Finding the shear strain between [110] and [001] at which BaSrTi2O6 (P4/mmm) reaches a target band gap

The question addressed here is the shear strain between [110] and [001] needed for the band gap of BaSrTi2O6 (P4/mmm) to reach 1.592 eV within 0.010 eV. It is answered by PBE calculations run in Quantum ESPRESSO. Calculations are available only at 0, +2.25, +4.5 and +6.75 %.

Beginning at 0 %, the calculation returns 1.789 eV.

A value that is too high at the extreme setting of the range leaves only one direction open. The search continued with +2.25 % and obtained 1.735 eV.

From a linear estimate through the last two points, the target lies at about +8.2 %. The next run therefore uses +6.75 % and gives 1.598 eV.

The result is close enough to 1.592 eV to lie within the tolerance, so the search stops here.